## Determination of the share of Se replaced by S at which Sc2Ge2Se5 (P-3m1) attains a prescribed lattice parameter a

For Sc2Ge2Se5 (P-3m1), the share of Se replaced by S is sought at which the lattice parameter a amounts to 3.7603 Å, with a tolerance of 0.0080 Å. Calculations with rev-vdW-DF2 in VASP serve to find it. The settings open to calculation are restricted to 0, 40, 60, 80 and 100 %.

A first calculation is made at 80 %, giving 3.7837 Å. The result lies above the target, and one run does not indicate the direction of change. A second run is therefore made at 100 %, giving 3.7615 Å. With this result the target of 3.7603 Å is reached within the tolerance, and the search is ended.